## Searching crystals that contain tin for a given Young's modulus

Among 11 crystals that contain tin, I look for one with a Young's modulus of 57.21 GPa, allowing 3.00 GPa either way. Each candidate is calculated separately with PET-MAD-S 1.6 in UPET.

I start from the mean nearest-neighbour distance of each candidate, known from earlier calculations:

```
candidate           mean nearest-neighbour distance (Å)
ZrTiPd2Sn2 (P-4m2)                                 2.71
CuAg5Sn2 (Pm)                                      2.87
CuAu3Sn4 (P2/m)                                    2.74
Si5Ge4SnC2 (Cm)                                    2.13
Si2GeSn2C3 (Cm)                                    1.91
Si4GeSn (C222)                                     2.42
Si4GeSn5 (R3m)                                     2.56
GeSn3 (P-4m2)                                      2.73
TiWSn4 (Fdd2)                                      2.82
SiGe2Sn3 (Cm)                                      2.54
Sn2TeSe (P4/mmm)                                   3.11
```

Within crystals that contain tin, the earlier data show that a larger mean nearest-neighbour distance usually means a lower Young's modulus. This guides which crystal I look at next.

I start with Si4GeSn5, whose Young's modulus comes out as 68.29 GPa. That is too high, so I turn to a crystal with a larger mean nearest-neighbour distance: ZrTiPd2Sn2, whose mean nearest-neighbour distance is 2.71 Å. It gives 142.42 GPa. The result for ZrTiPd2Sn2 moved away from the target, against the rule of thumb, so the mean nearest-neighbour distance is not all that counts. I carry on with the search. Since the value is too high, I choose a crystal with a larger mean nearest-neighbour distance, namely Sn2TeSe at 3.11 Å. Its result is 57.54 GPa. This is the crystal I was looking for, so the search ends here.